Among 13 films that contain silicon, we look for a work function of 4.80 eV, within 0.04 eV. One candidate at a time, PBEsol calculations in VASP give the work function. We start from the mean nearest-neighbour distance of each candidate, which earlier calculations provide. These values appear in the table below.

```
candidate          crystal structure                     film  mean nearest-neighbour distance (Å)
SiC(11-20)                 NiAs type                    5.7 Å                                 1.87
ZrTiSi2Ge2(100)                   C2                    6.5 Å                                 2.58
CoNi2Si6(100)                   Immm                    5.7 Å                                 2.30
MgIr2Si(110)                 Heusler                    4.2 Å                                 2.53
Si2GeC(100)                   Pmn2_1                    5.1 Å                                 2.00
NbSi2(0001)                   P6_422                   17.5 Å                                 2.57
LaNi2Si(11-20)                  R-3m                    8.0 Å                                 2.45
AlNi3Si2(100)                      –   8 Å, Al at the surface                                 2.28
TiIrSi2(010)                  Pmc2_1                    9.3 Å                                 2.39
CoNiSi4(001)                    C2/m                    6.4 Å                                 2.28
Sr3Ca2Si10(11-20)                  –  10 Å, Ca at the surface                                 2.66
Ti2NiPtSi2(010)               P2_1/m                    5.6 Å                                 2.38
W5Si5Ge3Sn2(100)                   –   8 Å, Sn at the surface                                 2.59
```

Earlier results for films that contain silicon show that those with a larger mean nearest-neighbour distance mostly have a smaller work function. We use this to guide the choice. We begin with SiC(11-20) and obtain a work function of 6.21 eV. Too high, so we pick TiIrSi2(010), with a larger mean nearest-neighbour distance of 2.39 Å, and get 4.81 eV. So this crystal is the one we look for, found after two runs.